The aim of this part of the work was to locate the strain along [001] under uniaxial stress for which the minimum direct gap of BaTiO3 (P4mm) equals 3.810 eV within a tolerance of 0.009 eV. The calculations were carried out with HSE06 in VASP. All calculations were performed on structures that had previously been relaxed with PBE. Since runs are possible only at -3, -2, -1 and 0 %, the answer is restricted to these values.

At -3 %, the initial run gives 3.634 eV. The opening run used an extreme setting and fell short of the target. This left settings on only one side to test, so -2 % was tried next and yielded 3.698 eV. From a linear estimate through the previous two runs, the target should lie at about -0.2 %. The closest setting that can be used is 0 %, and it gives 3.805 eV. This value lies within the tolerance, so the search was complete after three runs.